The aim is to find, among 9 crystals of space group I-4m2, one whose band gap is 0.86 eV within 0.10 eV. Candidates are done one at a time, with HSE06 in VASP. The crystal structures used here were relaxed beforehand with PBE. The mean atomic mass of each candidate is already known:

| candidate | mean atomic mass (u) |
|---|---|
| Mg4CdSe5 | 60.4 |
| Ga2InAsP2 | 65.2 |
| YNbSi2O8 | 30.5 |
| GaInSbP | 84.3 |
| Al2InP2N | 40.8 |
| YTaO4 | 55.6 |
| Al3SbAs2 | 58.8 |
| Mg5Se3S2 | 42.3 |
| LuNbSiGeO8 | 41.4 |

Earlier results for crystals of space group I-4m2 show that a higher mean atomic mass mostly goes with a smaller band gap. This guides the choice among the candidates.

First comes LuNbSiGeO8, with a band gap of 4.40 eV. That is too high. The next candidate has a higher mean atomic mass. It is GaInSbP, at 84.3 u, and it gives 0.24 eV. This is below the target. A candidate with a lower mean atomic mass is needed, and Mg4CdSe5 (60.4 u) is chosen. It gives 2.92 eV. The result lies above the target. Next is Ga2InAsP2, with a higher mean atomic mass of 65.2 u. It gives 1.40 eV. The expected range for the mean atomic mass is 65.2 u to 84.3 u. It follows from the results so far and the rule that guided the search. No untried candidate lies inside it. The closest result was Ga2InAsP2's, at 1.40 eV. The search ends here.